**Target density among crystals that contain sulfur**

A density of 2.05 g/cm³, within 0.20 g/cm³, is looked for among 12 crystals that contain sulfur. Candidates are calculated singly with HSE06+D3 in VASP. The table below gives the known mean atomic mass of every candidate.

| candidate | structure | mean atomic mass (u) |
|---|---|---|
| H6C8S | P2_1 | 9 |
| Ga4Se3S | Pm | 68 |
| ZrTiS4 | C2/m | 45 |
| In8Se7S | R3m | 94 |
| Zr2Se3S | P-3m1 | 75 |
| H2C8SNF3 | P-1 | 13 |
| HfS2 | CdI2 type | 81 |
| Bi6Te3Se2S4 | Cm | 128 |
| SiS2 | P2_1/c | 31 |
| Ga2Bi2Te3S3 | Pm | 104 |
| Hf2TiSe4S2 | C2/m | 87 |
| ZrS2 | R-3m | 52 |

The candidates were chosen with the help of a trend seen in earlier results for crystals that contain sulfur: where the mean atomic mass is higher, the density is mostly higher as well.

1. For In8Se7S, the first candidate, a density of 5.22 g/cm³ is calculated.
2. Since the value is too high, a lower mean atomic mass is looked for. ZrTiS4 (45 u) is chosen and gives 3.47 g/cm³.
3. The value lies above the target, and a candidate with a lower mean atomic mass is taken: H2C8SNF3 (13 u), which gives 1.83 g/cm³.
4. With the result below the target, SiS2 is calculated next, as its mean atomic mass of 31 u is higher. This yields 2.14 g/cm³.

This crystal matches the target of 2.05 g/cm³ within the tolerance and is taken as the result of the search.